We look among 10 crystals that contain cadmium for one with a formation energy of -1.1516 eV/atom, within 0.0500 eV/atom. Each candidate is calculated separately with PBE in GPAW.

The table lists the mean atomic mass of the candidates, which is known in advance.

| candidate | structure | mean atomic mass (u) |
|---|---|---|
| CdPtAs2 | R3m | 114 |
| MgCdSn2S4 | Amm2 | 63 |
| CdHgC2O6 | R-3 | 43 |
| BeCd3Se2S2 | P3m1 | 71 |
| Zn2Cd2Te3Se | Pmm2 | 102 |
| Cd2Bi | P6/mmm | 145 |
| ZnCd2SeS2 | P3m1 | 72 |
| Cd2SeS | Pmc2_1 | 84 |
| Mg2CdTe2Se | P3m1 | 83 |
| In2Cd3GeO8 | Cm | 55 |

Among crystals that contain cadmium, a higher mean atomic mass has so far mostly gone with a higher formation energy. This guides the choice of the next candidate.

The first calculation, for BeCd3Se2S2, gives -0.6129 eV/atom.

The value exceeds the target. Next is CdHgC2O6, with a lower mean atomic mass, namely 43 u. The calculation gives -1.1721 eV/atom.

We have found the crystal we were looking for, after two runs.